Here the biaxial strain in the (001) plane serves as the setting to be tuned. The goal is a minimum direct gap of 4.81 eV for ZrSiO4 (I4_1/amd), within 0.02 eV, as calculated with PBEsol in the unnamed code. The available runs cover the settings -1, 0, +1 and +2 %. No other setting can be run.

A first calculation is made at 0 %. It yields 4.95 eV. The result lies above the target. To find the direction, a second run follows at +2 %, giving 4.66 eV. Drawing a straight line through the last two points places the target near +1.0 %. At +1 %, the nearest setting, the result is 4.80 eV. This result lies within the tolerance, so the search ends here.